### Screening crystals of space group R3 for a wanted band gap

Goal: among 10 crystals of space group R3, find one whose band gap is 1.3 eV, allowing 0.1 eV either way. We run r2SCAN in GPAW for one candidate at a time. These calculations start from structures that had already been relaxed with PBE.

Known mean atomic mass of the candidates:

```
candidate   mean atomic mass (u)
Co3PtSi4                      61
LiTa2CuO6                     53
Ga5InN6                       46
MgHfZnSiO6                    39
Cd2SiGeO6                     42
CaSc2TiO6                     27
NaH6SO6F                      12
NaLiTaNbO6                    40
ZnCdSn2O6                     51
AlGaIn2S6                     52
```

To choose among the candidates, we lean on earlier results for crystals of space group R3. In those, a higher mean atomic mass mostly came with a smaller band gap.

Starting with ZnCdSn2O6, we get 1.7 eV. The result is above the target, so we move to a higher mean atomic mass and try AlGaIn2S6, at 52 u. It gives 1.2 eV. This crystal meets the target of 1.3 eV within the tolerance, and the search ends.